Screening crystals with the zinc-blende structure for a crystal with a given minimum direct gap

The aim is to find which of 10 crystals with the zinc-blende structure has a minimum direct gap of 0.472 eV within 0.060 eV. Calculations with AM05 in Elk treat the candidates one after the other. A preceding relaxation with r2SCAN provides the crystal structures used here.

The table below lists the mean atomic mass, which we know in advance for all candidates.

```
candidate  mean atomic mass (u)
CuCl                       49.5
SiGe                       50.4
CuBr                       71.7
GaN                        41.9
AlAs                       51.0
ZnSe                       72.2
CuI                        95.2
AlSb                       74.4
AlP                        29.0
CdSe                       95.7
```

The choice of candidates follows a trend seen in earlier results for crystals with the zinc-blende structure. In these, a higher mean atomic mass usually comes with a smaller minimum direct gap.

We start with AlP and obtain a minimum direct gap of 3.190 eV. The value exceeds the target. We therefore choose CdSe, whose mean atomic mass is higher at 95.7 u, and obtain 0.528 eV. This crystal is therefore the one we look for, and the search ends.